We next determine the pressure that gives H2C3S2 (P2_1/c) a lattice parameter c of 12.8236 Å, within 0.0500 Å, through a series of r2SCAN+D3(BJ) calculations in the unnamed code. Runs are available at 0, 2, 4, 6 and 8 GPa and at no other settings.

Beginning at 0 GPa, we find 13.6664 Å.

The value so far is too high. Since pressure usually shortens the lattice parameters, the next run moved to 2 GPa, which gave 13.2295 Å.

From a straight line through the last pair of results, the target should be reached near 3.9 GPa. The nearest setting available to us is 4 GPa, and it yields 12.9837 Å.

Following a straight line through the two most recent runs, we expect the target around 5.3 GPa. At 6 GPa, the nearest available setting, we obtain 12.8056 Å.

This is close enough to 12.8236 Å to satisfy the tolerance, and the search stops at this point.